The task is to find the strain along [100] under uniaxial stress at which In5As2P3 (I-4m2) has a uniaxial stress of −0.5 GPa, to within 0.1 GPa. The uniaxial stress is calculated with GFN1-xTB in tblite 0.8.0. The available settings are -1, -0.5, +0.5 and +1 %, and no other values can be run.

At +1 %, the first calculation gives 0.6 GPa. It is known that more stretching needs more tensile stress. Since the value so far is too high, this points the search toward −0.5 %, and that setting gives −0.3 GPa. The linear estimate from the last two runs is about −0.83 %. The closest setting we can use is −1 %, and there the result is −0.6 GPa. So −1 % is the setting we were looking for: it gives −0.6 GPa, which meets the target, and it took three runs to get there.